## Candidates for a target minimum direct gap among crystals of three elements

Which of 14 crystals of three elements has a minimum direct gap of 4.0 eV within 0.1 eV? Candidates are calculated one at a time with revPBE in FLEUR MaX-R8.1. The geometries used here come from an earlier relaxation with LDA. For guidance, the already known mean atomic mass of the candidates is tabulated below.

| candidate | structure | mean atomic mass (u) |
|---|---|---|
| ScInN2 | P4/mmm | 46.9 |
| Zn2SeS | P3m1 | 60.4 |
| Mg3ZnS4 | P4/mmm | 33.3 |
| GaAlN2 | P3m1 | 31.2 |
| Mg2CdO3 | P-3m1 | 34.8 |
| ZrTi3O8 | Cmmm | 30.2 |
| PbTiO3 | P4mm | 60.6 |
| GeSnTe2 | Cm | 111.6 |
| HfTiO4 | P2_1/c | 48.4 |
| Al2AsP | Pmn2_1 | 40.0 |
| Mg3ZnO4 | P4/mmm | 25.3 |
| Mg2ZnO3 | P-3m1 | 27.0 |
| ZrGeO4 | I-4m2 | 38.0 |
| Mg3ZnSe4 | P4/mmm | 56.8 |

Among crystals of three elements, mean atomic mass and minimum direct gap mostly move in opposite directions in earlier results: a higher mean atomic mass goes with a smaller minimum direct gap. The search uses this.

The search starts with Al2AsP, which gives 1.4 eV. To raise the value, a crystal with a lower mean atomic mass is taken: Mg3ZnO4, at 25.3 u. Its result is 4.0 eV. This is the crystal sought, and the search ends.